At which biaxial strain in the (001) plane does the strain normal to the plane of CrRh3 (Cu3Au type) come to -1.61 %, within 0.20 %? Calculations with PBEsol, run in GPAW, are used to settle this. The available settings are -2, -1, +1 and +2 %, and runs at any other setting are not possible.

The first run, at -1 %, gives 0.85 %. The value obtained so far is too high. Because a crystal that is stretched in a plane usually gets thinner across it, the search moves to +1 %, which gives -0.84 %. A straight line through the last two runs reaches the target at about +1.9 %. The nearest available setting is +2 %, which gives -1.65 %. This meets the target within the allowed tolerance, and the search ends with three runs in total.

The following table gathers the runs from the preceding steps, kept in the order in which they were made.

| strain (%) | normal strain (%) |
|---|---|
| -1 | 0.85 |
| 1 | -0.84 |
| 2 | -1.65 |